## Finding the pressure for a target longitudinal speed of sound in Ge (P6_3/mmc)

The workflow varies the pressure for Ge (P6_3/mmc). It stops when the calculated longitudinal speed of sound is within 0.020 km/s of 5.123 km/s. All runs use PET-OMAD-S in UPET 0.3.1. Calculations are restricted to the settings 0, 1.5, 3 and 6 GPa.

The search starts at 1.5 GPa. The result is 4.953 km/s. The first value falls short of the target. To find the direction, a second run is made at 3 GPa. Its result is 4.955 km/s. The change moved the value toward the target without reaching it. The next run continues in the same direction, at 6 GPa. It gives 5.109 km/s. The result matches the target of 5.123 km/s within the tolerance. No further runs are needed.